Searching over the biaxial strain in the (001) plane for a wanted volume per atom of SiGe7 (Pmm2)

Our goal is a volume per atom of 23.471 Å³ for SiGe7 (Pmm2), within 0.030 Å³, and the setting we can change is the biaxial strain in the (001) plane. We find it by running PBE calculations in GPAW. It helps to know from the start that runs are possible only at -0.5, 0, +0.5 and +1 % and at no setting in between.

As a starting point we choose +1 %, and the calculation gives 23.848 Å³. Let us use what we know from physics. The current value is too high, and stretching a crystal usually gives it more volume. That points us toward +0.5 %, and the calculation gives 23.659 Å³. The last two runs define a straight line, and that line reaches the target near 0.00 %. The closest setting on offer is 0 %. It gives 23.472 Å³. This is within the tolerance, so we stop. In total the search needed three runs.

The table below lists every run described above, in the order in which it was made.

<table>
<tr><th>strain (%)</th><th>volume per atom (Å³)</th></tr>
<tr><td>1</td><td>23.848</td></tr>
<tr><td>0.5</td><td>23.659</td></tr>
<tr><td>0</td><td>23.472</td></tr>
</table>